Which pressure gives TiTa2Nb2Ru5 (P4/mmm) a mean nearest-neighbour distance of 2.6747 Å, within 0.0010 Å? This is found by calculation, with r2SCAN in VASP. The choice is restricted to 0, 2.5, 5 and 7.5 GPa.

The search begins at 0 GPa, which gives 2.6905 Å.

5 GPa is tried next because the value so far is too high and pressure usually brings the atoms closer together. The result is 2.6753 Å. This lies close enough to the target of 2.6747 Å, and the search stops after two runs.